Finding the pressure that gives Al4P2TeSe (Fmm2) a set volume per atom

PBEsol calculations in VASP are used to find the pressure at which Al4P2TeSe (Fmm2) has a volume per atom of 19.604 Å³, to within 0.100 Å³. Runs are limited to 0, 1.5, 3 and 6 GPa.

First run at 1.5 GPa: 19.983 Å³.

The last result is too high, and pressure lowers the volume per atom. The next run therefore uses 3 GPa and gives 19.326 Å³.

Result of the search: no suitable setting. The neighbouring settings 1.5 GPa and 3 GPa give results on either side of 19.604 Å³, both outside the tolerance. 3 GPa comes closest, with 19.326 Å³. On a straight line between the two results, 19.604 Å³ is reached at about 2.4 GPa.